In this example we ask which of 16 crystals that contain iron has a density of 7.0 g/cm³, within 0.2 g/cm³. The density is calculated for one candidate at a time, using PET-OMat-S in UPET 0.3.1. The following table lists the known mean atomic mass of each crystal.

```
candidate    structure  mean atomic mass (u)
Y2AlFeO6        P4/mmm                  35.7
FeCoNi6          Fm-3m                  58.4
FeNi2SbO6           R3                  39.1
CaFeSbF         P4/nmm                  59.2
Ga2FeO4         spinel                  37.0
AlFe3Co4         Im-3m                  53.8
Fe3Co2Ni6Pt         Pm                  69.4
Fe9Pd2Pt          Cmmm                  75.9
Fe2CoNi         I4/mmm                  57.3
Cs2ZrFe3F12       R-3m                  41.8
CaFeCoAs2        I-4m2                  60.9
CrFeC2           P-6m2                  33.0
FeCo          I4_1/amd                  57.4
ZrFeH2            Cmmm                  37.3
CeFeCoP2         I-4m2                  63.4
Nb2MnFe         P4/mmm                  74.1
```

To choose among the candidates, we can draw on earlier results for crystals that contain iron. In these, crystals with a higher mean atomic mass mostly have a higher density. The first candidate is Fe3Co2Ni6Pt, with a calculated density of 10.0 g/cm³. Since the value is too high, the next candidate should have a lower mean atomic mass. We take FeNi2SbO6 (39.1 u) and find 6.0 g/cm³. A straight line through the last two results places the target at a mean atomic mass of about 46.7 u. Of the remaining candidates, Cs2ZrFe3F12 comes nearest, with 41.8 u, and it gives 3.8 g/cm³. Against our expectation, Cs2ZrFe3F12 takes us further from the target. Evidently the mean atomic mass does not determine the result on its own. Since the value is too low, the next candidate should have a higher mean atomic mass. We take CeFeCoP2 (63.4 u) and find 7.0 g/cm³. This crystal therefore meets the target of 7.0 g/cm³, and the search is complete. It took four runs.